This search concerns La2TiFeS6 (Fm-3m): which pressure brings its change in volume per atom to -1.3 %, within 0.2 %? Each run is a calculation with PBEsol in the unnamed code. Only the settings 1.5, 3, 4.5 and 6 GPa are available for runs.

The initial run at 6 GPa gives a value of -4.9 %. Since the first run was made at an extreme setting and returned a value that was too low, the search can continue in one direction only. The next run used 3 GPa and gave -2.6 %. A linear estimate through the two latest runs gives about 1.3 GPa. The run at the nearest setting, 1.5 GPa, yields -1.4 %. This agrees with the target of -1.3 % within the tolerance. The search stops.